At which share of Al replaced by Ga does the Poisson's ratio of Al2AsP (Pmn2_1) come to 0.2654, within 0.0020? The following runs with PBEsol in the unnamed plane-wave code settle this. Only the settings 0, 25, 50, 75 and 100 % can be used for runs.

Our first setting is 0 %. The result is 0.2724.

The first run used the setting at one end of the available range, and its result was too high. That leaves only the settings on one side, so the workflow moves on to 50 %, which gives 0.2583.

From a straight line through the last two points, the target should lie near 25 %. The nearest setting we can use is 25 %, and it gives 0.2662.

Since this is close enough to 0.2654, within the tolerance, no further runs are needed. The search took three runs in total.